The task: among 8 crystals of space group R3m that contain bismuth, find one with a density of states near the Fermi level of 0.418 states/eV per atom, give or take 0.010 states/eV per atom. Each candidate is calculated separately with PBE, using FLEUR. Keep in mind that the geometries come from an earlier relaxation with PBEsol.

The candidates and their known mean atomic mass are as follows.

| candidate | mean atomic mass (u) |
|---|---|
| AuBiSeS | 129.25 |
| AuBiSeO | 125.23 |
| Sn5Bi3 | 152.56 |
| AuBiTe2 | 165.29 |
| AuBiTeSe | 153.13 |
| GaInBiSb | 128.82 |
| CuBiTe2 | 131.93 |
| SiPbBi2 | 163.31 |

Among crystals of space group R3m that contain bismuth, a higher mean atomic mass has mostly gone with a higher density of states near the Fermi level in earlier results, which tells us where to look.

Starting with AuBiSeO, we get 0.159 states/eV per atom.

This is too low, so a crystal with a higher mean atomic mass is chosen next: AuBiTeSe, with a mean atomic mass of 153.13 u. It gives 0.310 states/eV per atom.

Being below the target, the result points to a higher mean atomic mass. For SiPbBi2 (mean atomic mass 163.31 u), the calculation gave 0.413 states/eV per atom.

So this crystal is the one we were looking for.